### Determining the share of In replaced by Al that yields a target lattice parameter a in GaIn3AsP3 (Cm)

At which share of In replaced by Al does the lattice parameter a of GaIn3AsP3 (Cm) come to 4.07 Å, within a tolerance of 0.02 Å? Calculations with r2SCAN, carried out in the unnamed plane-wave code, are used to answer this. Runs were possible at 0, 33.3, 50, 83.3 and 100 % only, and the discussion below is confined to these settings.

At 50 %, the initial calculation yields a value of 4.01 Å. The result is too low. Since one run alone does not indicate the direction in which to proceed, a further calculation follows at 100 %, which yields 3.90 Å. A straight line through the last two results reaches the target at about 23 %. The nearest available setting is 33.3 %, which gives 4.04 Å. Since the direction was correct but the step too small, the search proceeds further, to 0 %, where the value is 4.12 Å. A linear interpolation between the results for 0 % and 33.3 % suggests that the target of 4.07 Å would be reached at approximately 21 %. These two settings are neighbours, however, and neither yields a result within the tolerance, so the search ends without a match. The closer of them is 33.3 %, with 4.04 Å.